In this example, the biaxial strain in the (0001) plane is sought at which the density of SiC (P6_3mc) reaches 3.08 g/cm³, within 0.01 g/cm³. The question is answered by calculations with PBE in VASP 6.6.1. Runs are restricted to a fixed set of settings, namely -1.6, -0.8, 0, +0.8 and +1.6 %.

The search is started at 0 %, where 3.17 g/cm³ is obtained. So far the result is too high. It is known that stretching a crystal usually lowers its density. Accordingly, +0.8 % is tried next, and 3.13 g/cm³ is obtained.

The next setting is found with a straight line through the last two runs, which meets the target at about +1.80 %. At +1.6 %, the nearest setting available, a value of 3.08 g/cm³ is obtained. The difference from the target, 3.08 g/cm³, is now within the tolerance, so the search can be ended.

The runs are collected in the following table in the order in which they were carried out.

```
strain (%)  density (g/cm³)
0                      3.17
0.8                    3.13
1.6                    3.08
```